Using PET-MAD-S 1.6+D3(BJ) in UPET 0.3.1, we determine the pressure at which ScAuCl4 (C2/m) attains a density of 4.241 g/cm³, to within 0.040 g/cm³. We compute this quantity only at 0, 1.5, 3 and 6 GPa.

At 1.5 GPa, the calculation yields 4.599 g/cm³. So far the value is too high. The known trend that pressure raises the density points toward 0 GPa, and the run there produces 4.263 g/cm³. With this value inside the tolerance around the target of 4.241 g/cm³, the search concludes.